# Finding a crystal of the right minimum direct gap among crystals of three elements

The question is which of 15 crystals of three elements has a minimum direct gap of 1.923 eV to within 0.200 eV. The minimum direct gap is obtained candidate by candidate from HSE06@PBE calculations in GPAW. The crystal structures had been relaxed beforehand with a different method, LDA.

Each candidate's mean atomic mass is known already. These values are listed below.

```
candidate	mean atomic mass (u)
ZnHgF4 (Cmmm)	56.99
CaHfO3 (cubic perovskite)	53.31
SrCdO2 (R-3m)	58.01
WPbO4 (I4_1/a)	75.84
CdPbS2 (P-4m2)	95.93
Ga3AlN4 (P-43m)	36.52
Cd4Te3Se (P-43m)	113.93
GaAlSb2 (Cm)	85.06
Mg3ZnSe4 (P4/mmm)	56.77
NaTaO3 (cubic perovskite)	50.39
ZnCd3Se4 (Cm)	89.81
Si2Ge3Sn (Imm2)	65.46
Al2GaP3 (P3m1)	36.10
LiAsSe2 (Cm)	59.95
NaGe3P3 (Pmc2_1)	47.69
```

For crystals of three elements, earlier results indicate that the mean atomic mass and the minimum direct gap mostly move in opposite directions, with a higher mean atomic mass going with a smaller minimum direct gap. We let this guide the search. The search starts with WPbO4, for which the result is 4.310 eV. That is too high, so the next candidate should have a higher mean atomic mass: Cd4Te3Se, with 113.93 u, which gives 1.417 eV. The value is too low. A lower mean atomic mass should help, so we take CdPbS2, whose mean atomic mass is 95.93 u, and obtain 1.898 eV. The search is finished after three runs, since CdPbS2 gives 1.898 eV and so meets the target of 1.923 eV.